This section looks for the thickness of a film with (101) faces at which WSi2 (I4/mmm) has a surface energy of 2.117 J/m². A deviation of 0.004 J/m² is allowed. The calculations use PBE in GPAW 26.7.0. The calculations can only be done at 6, 9, 12 and 14.9 Å.

The search begins at 14.9 Å. Here the result is 2.095 J/m².

The first result, taken at the outermost setting, was under the target. The search can only move one way from there, so 9 Å followed, giving 2.115 J/m². This value is close enough to 2.117 J/m². No further runs are needed.